### Finding the biaxial strain in the (001) plane that gives LiHO (P4/nmm) a wanted band gap

The task: find the biaxial strain in the (001) plane at which LiHO (P4/nmm) has a band gap of 6.170 eV, to within 0.009 eV. Each run is an HSE06@PBE calculation in GPAW. The structures used here come from an earlier relaxation with r2SCAN+D3(BJ), a different method. Keep in mind that runs can be done at -2, -1, 0, +1 and +2 % and nowhere in between.

At -1 %, the first result is 6.284 eV.

The value is too high. With only one run we cannot yet tell which direction lowers it, so a second run follows at +1 %: 6.176 eV.

The result is within the tolerance, so no more runs are needed. The search took two runs.